Which pressure gives GaIn3Pt2 (P-4m2) a volume per atom of 20.312 Å³, to within 0.040 Å³? Calculations with PET-OMAD-S in UPET are used to find out. Consider only 0, 1.5, 3 and 4.5 GPa, since runs at any other setting are not possible here.

Start with 0 GPa. The result is 20.601 Å³. With the value too high, the next setting is chosen on the side indicated by the fact that pressure lowers the volume per atom. This is 3 GPa, and the result is 20.052 Å³. A linear estimate based on the last two runs gives about 1.6 GPa. At 1.5 GPa, the nearest available setting, the result is 20.318 Å³. Since this agrees with the target 20.312 Å³ within the tolerance, the search stops here.